# Tuning the density of W3MoS8 (P-6m2) by biaxial strain in the (0001) plane

The aim is the biaxial strain in the (0001) plane that brings the density of W3MoS8 (P-6m2) to 7.584 g/cm³ within 0.010 g/cm³. The calculations use GFN1-xTB in tblite 0.8.0. Calculations are available only at -2.25, -1.5, -0.75 and 0 %.

At -0.75 %, the first calculation yields 7.390 g/cm³.

It is known that stretching a crystal usually lowers its density. As the result was too low, the search moved to -2.25 % and obtained 7.582 g/cm³.

This value falls within the tolerance, and no further runs are needed.